For GaP (zinc blende), which pressure gives a lattice parameter a of 5.4961 Å within 0.0020 Å? Calculations with MACE-MPA-0 in MACE 0.3.16 answer this. We can run at 0, 0.5, 1 and 1.5 GPa and at no other setting.

Start at 1 GPa. Result: 5.4850 Å. It is known that pressure usually shortens the lattice parameters. The value is too low, so 0 GPa is the next setting. It gives 5.5075 Å.

By a straight line through the last two results, the target lies at about 0.51 GPa. Closest setting: 0.5 GPa. It gives 5.4963 Å. This is within the tolerance. The search ends after three runs.